Task: which of 8 crystals of three elements has a formation energy of -0.728 eV/atom, within 0.040 eV/atom? We calculate the formation energy with PBEsol in VASP, one candidate at a time.

Below is the mean atomic mass of each candidate. These values are already known.

```
candidate        mean atomic mass (u)
LiMgSb (P6_3mc)                 51.00
CuWO4 (P2/c)                    51.90
Mg4Se3S (R3m)                   45.77
MnFeP2 (Cc)                     43.18
MoSiGe (P4/nmm)                 65.55
BaAlPb (P-6m2)                 123.84
ZrMo3Si4 (Pmm2)                 61.43
NaSbSe2 (R-3m)                  75.67
```

For crystals of three elements, earlier results show that a higher mean atomic mass mostly goes with a higher formation energy. We use this to pick the next candidate. The search begins with ZrMo3Si4, which gives -0.342 eV/atom. This is too high. So we pick a crystal with a lower mean atomic mass: MnFeP2, with 43.18 u. It gives -0.739 eV/atom. This matches the target of -0.728 eV/atom. The search ends here.